Target: a volume per atom of 29.21 Å³ for In8Te6SeS (Cmm2), within 0.20 Å³. Parameter: pressure. Method: PET-MAD-S 1.6 in UPET. Calculations are available only at the following settings: 0, 1, 2 and 3 GPa.

The search starts at 0 GPa, with a result of 31.80 Å³. The last value is too high. Because pressure lowers the volume per atom, the search moves to 2 GPa. The result there is 29.12 Å³.

This is within the tolerance, and the search ends. Interpolated between the calculated settings, the point at which the value equals 29.21 Å³ lies at about 1.93 GPa.